At which strain along [0001] under uniaxial stress does the minimum direct gap of BeO (wurtzite) come to 9.249 eV, within a tolerance of 0.040 eV? To answer this, a series of HSE06@PBE calculations was run in GPAW. The calculations start from crystal structures that had already been relaxed with PBEsol. Calculations are available only at -3, -1.5, 0, +1.5 and +3 %, so the answer can be given only in terms of these settings.

A first calculation at 0 % gives a value of 9.507 eV. With the value too high and only one point available, it is unclear which way the setting should move, so a further run is made at -3 %, where the result is 9.570 eV. Turning back, since the last step went the wrong way, the next run at +1.5 % gives 9.375 eV. A linear estimate from the two latest runs gives about +4.4 % for the target, and the nearest available setting, +3 %, produces 9.178 eV. The search ends without a setting that meets the tolerance. The target of 9.249 eV lies between the results at the neighbouring settings +1.5 % and +3 %, yet neither comes close enough, the nearer being +3 % with 9.178 eV. A straight line between the two results would reach the target at about +2.5 %.

The table below summarises these runs, each listed in its place in the sequence of the work.

| strain (%) | minimum direct gap (eV) |
|---|---|
| 0 | 9.507 |
| -3 | 9.570 |
| 1.5 | 9.375 |
| 3 | 9.178 |